Choosing the thickness of a film with (001) faces to tune the work function of NbC (rock salt)

Using Quantum ESPRESSO and PBEsol, we sought the thickness of a film with (001) faces at which the work function of NbC (rock salt) comes to 3.60 eV, with a tolerance of 0.01 eV. Prior to these runs, each structure was relaxed with PBE. The calculations are limited to 6.7, 9, 11.2 and 13.4 Å.

First result: 3.80 eV, at 11.2 Å. That is too high, and one run does not show which way to go, so a second run follows at 13.4 Å. It gives 3.83 eV. That moved away from the target. Going the other way, to 9 Å, gives 3.69 eV. Continuing in the same direction to 6.7 Å gives 3.60 eV, since the last step was not enough. The target, 3.60 eV, is met within tolerance, and the search ends.